Finding a target formation energy among crystals that contain indium

We look for a formation energy of −0.45 eV/atom, within 0.04 eV/atom, among 11 crystals that contain indium. Each candidate is calculated separately. The method is r2SCAN, the program GPAW.

The known values of the mean atomic mass are these:

| candidate | structure | mean atomic mass (u) |
|---|---|---|
| InIrAs | half-Heusler | 127 |
| Al2InAsP2 | Cm | 51 |
| In7Pt3 | Im-3m | 139 |
| Y3InP3N | P4/mmm | 61 |
| Ga3InCd2S8 | C2 | 58 |
| Cs2InAgCl2F4 | I4/mmm | 64 |
| GaIn3 | Cmmm | 104 |
| Al2InSb3 | I-4m2 | 89 |
| InAu3Bi2 | I4/mmm | 187 |
| InAu3Sb2 | I4/mmm | 158 |
| AlIn2SbP2 | I-4m2 | 73 |

For crystals that contain indium, earlier results link mean atomic mass and formation energy. Where the mean atomic mass is higher, the formation energy is mostly higher too. This helps us pick candidates. Our first choice is Al2InSb3. The calculated formation energy is −0.26 eV/atom. The value is above the target. Next comes Cs2InAgCl2F4, whose mean atomic mass is lower at 64 u. The result is −2.27 eV/atom. Linear estimate puts the mean atomic mass at about 87 u, so AlIn2SbP2 (73 u) is next. It gives −0.37 eV/atom. No crystal was found. The wanted mean atomic mass lies between 64 u and 73 u, judging by the results and the rule that guided the search. The untried candidates all fall outside this range. The closest was AlIn2SbP2, with −0.37 eV/atom.